Among 11 crystals of space group R3 that contain oxygen, the question is which has a refractive index of 1.875, within 0.020. To answer it, candidates are calculated in turn with PBEsol in VASP 6.6.1.

Values of the minimum direct gap for all candidates, known from earlier calculations, are given here.

| candidate | minimum direct gap (eV) |
|---|---|
| LaSc2AlO6 | 4.3 |
| MgSc2HfO6 | 4.6 |
| Li7VO6 | 1.8 |
| KLiNb2O6 | 2.7 |
| CsCdAs3O6 | 2.6 |
| NaTiSnBiO6 | 2.5 |
| MgHfZnSnO6 | 3.2 |
| Mg2TiSnO6 | 3.2 |
| TiCd2SnO6 | 2.3 |
| Al3GaO6 | 4.9 |
| Mg2SiSnO6 | 3.6 |

For crystals of space group R3 that contain oxygen, previous results suggest a simple guide: where the minimum direct gap is larger, the refractive index is mostly lower. The candidates are picked with this in mind.

The first candidate is MgHfZnSnO6, with a refractive index of 2.082.

The value is too high. A larger minimum direct gap should help, so LaSc2AlO6 (4.3 eV) is next. Its result is 2.179.

Contrary to the rule of thumb, LaSc2AlO6 takes the value further from the target. Clearly the minimum direct gap is not the only factor, and we go on. Since the result lies above the target, we turn to a crystal with a larger minimum direct gap. This is Al3GaO6, at 4.9 eV, and it gives 1.876.

With this result the search is complete, and this is the crystal that was looked for.